This section searches for the biaxial strain in the (001) plane at which Ta2O5 (Pmm2) has a mean nearest-neighbour distance of 1.9652 Å, within 0.0010 Å. The runs use PBE in VASP. No values are stored for settings other than -1, 0, +1 and +2 %.

First, at 0 %: 1.9488 Å. The value so far is too low. Since stretching a crystal usually moves its atoms apart, the next run uses +2 %, which gives 1.9645 Å. This is within the tolerance, so the search ends here.